Which of 13 crystals that contain carbon has a Young's modulus of 187.8 GPa, within 10.0 GPa? The Young's modulus is calculated with MACE-MPA-0 in MACE, one candidate at a time.

For each candidate, the formation energy from earlier calculations is as follows.

| candidate | structure | formation energy (eV/atom) |
|---|---|---|
| TaNb3SiC3 | P3m1 | -0.58 |
| TaVC2 | P2/m | -0.54 |
| TiTa5C6 | Cmmm | -0.72 |
| NbSi3C4 | P-4m2 | -0.07 |
| Hf2TiC2N | I4mm | -1.27 |
| ZrNbWC3 | P3m1 | -0.46 |
| Ti2Ta2CN | Pm | -0.87 |
| ZrVSiC | P4/mmm | -0.16 |
| Cd2Co3Ni3C2 | Pmmm | 0.10 |
| Hf3TaC4 | Pm-3m | -0.95 |
| TaNb7C8 | Fmm2 | -0.21 |
| TaVC | P-3m1 | -0.53 |
| HfTiC | Cmmm | -0.66 |

Earlier results for crystals that contain carbon show that those with a higher formation energy mostly have a lower Young's modulus. This guides the choice here.

The search starts with TaVC, which gives 295.4 GPa. Too high, so next is TaNb7C8, with its higher formation energy (-0.21 eV/atom). It comes out at 229.4 GPa. The last two results, on a straight line, call for a formation energy near -0.01 eV/atom. NbSi3C4 comes closest with -0.07 eV/atom and gives 191.2 GPa. This is the crystal that was sought, and the search ends.